I looked for the biaxial strain in the (001) plane at which the in-plane stress of PtRhO4 (Pmmm) reaches -15.044 GPa, within 1.000 GPa, by calculating it with PBE in Quantum ESPRESSO 7.5. Only -2.4, -1.2, +1.2 and +2.4 % can be used as settings.

I started at +1.2 %, which gives 5.957 GPa.

I found the value to be too high. As more stretching needs more tensile stress, the next setting to try was -2.4 %, and it gave -15.109 GPa.

This is within the tolerance of the target, so I stopped the search here.